Using the unnamed code with PBE, I looked for the pressure at which the width of the top valence band of CsI (CsCl type) came to 4.0 eV, allowing a deviation of 0.2 eV. I was limited to runs at -1, 0, 3, 7, 15, 30 and 50 GPa, so no intermediate settings were tried.

I started at 0 GPa, which gave 1.1 eV.

The value was below the target, but a single run gave no direction, so I tried 15 GPa as well. That gave 2.8 eV.

The last two runs, joined by a straight line, pointed to about 25.6 GPa. The closest setting I could use was 30 GPa, and it gave 3.9 eV.

Since that was close enough to 4.0 eV, no further runs were needed.

Below is the full list of runs, in the same order as they were made.

\begin{tabular}{lr}
\hline
pressure (GPa) & top valence band width (eV) \\
\hline
0 & 1.1 \\
15 & 2.8 \\
30 & 3.9 \\
\hline
\end{tabular}